The goal is the biaxial strain in the (001) plane that brings the density of B2AsN (P-4m2) to 4.776 g/cm³, with a tolerance of 0.010 g/cm³. The runs use PBEsol in Quantum ESPRESSO. Our setup supports runs at -2, -1, 0, +1 and +2 % only.

The search begins at 0 %, with a result of 4.846 g/cm³. Because stretching a crystal usually lowers its density, a result that is too high points to +2 % as the next setting. That run gives 4.703 g/cm³. A straight line through the last two runs reaches the target at about +1.0 %. The nearest available setting is +1 %, which gives 4.773 g/cm³. With the result inside the tolerance around the target of 4.776 g/cm³, the search finishes after three runs.